Here is how I looked for the biaxial strain in the (0001) plane that brings the mean nearest-neighbour distance of LuSi2 (P6/mmm) to 2.5728 Å, within 0.0010 Å. All runs used r2SCAN in VASP 6.6.1. Only 0, +0.5, +1 and +1.5 % are available as settings for these runs.

At 0 %, the first result was 2.5634 Å. With the current value too low, and given that stretching a crystal usually moves its atoms apart, the sensible next step was +1 %. It produced 2.5825 Å.

The last two runs, joined by a straight line, point to roughly +0.49 %. I used +0.5 %, the closest available, and it gave 2.5729 Å. This lands close enough to the target of 2.5728 Å, and the search ended after three runs.